A search over crystals of three elements for a target transverse speed of sound

The search runs over 15 crystals of three elements. The target transverse speed of sound is 3.914 km/s, within 0.100 km/s. One candidate at a time gets a MACE-MPA-0 calculation in MACE 0.3.16.

First, the known values. Earlier calculations give each candidate's volume per atom, as listed here.

| candidate | structure | volume per atom (Å³) |
|---|---|---|
| LiGaC | P6_3/mmc | 12.9 |
| LiAu2N | P4/mmm | 18.1 |
| ScAlN2 | P4/mmm | 10.2 |
| La4AsN3 | Pm-3m | 21.5 |
| SrRuO3 | cubic perovskite | 12.6 |
| Pb2SO | R-3m | 22.2 |
| NiPtGe | Amm2 | 14.1 |
| Co4NiSi10 | R-3m | 13.0 |
| SrLiSn | P6_3/mmc | 29.0 |
| Hf3Ti2C5 | Immm | 11.7 |
| BaEu3O4 | Pm-3m | 18.1 |
| TiTaB2 | R-3m | 11.8 |
| Al2CuAg | P3m1 | 15.5 |
| Cs2MoCl6 | Fm-3m | 34.8 |
| La2Cd3Pt3 | Amm2 | 23.6 |

Among crystals of three elements, earlier results link the two properties. A larger volume per atom mostly comes with a lower transverse speed of sound. That guides the next choice. The search begins with Pb2SO. Its transverse speed of sound is 1.037 km/s. We fell short. So we pick Hf3Ti2C5, which has a smaller volume per atom of 11.7 Å³. The result is 4.387 km/s. Use the last two results for a linear estimate. It gives a volume per atom near 13.2 Å³. The best match left is Co4NiSi10, at 13.0 Å³, which gives 3.751 km/s. Too low. We move to SrRuO3, whose volume per atom is smaller at 12.6 Å³. That gives 3.059 km/s. The rule of thumb fails for SrRuO3. Its result is further from the target. The volume per atom is only part of the picture. We fell short. So we pick TiTaB2, which has a smaller volume per atom of 11.8 Å³. The result is 3.935 km/s. That is close enough to the target. This crystal is the one, and it took five runs to find.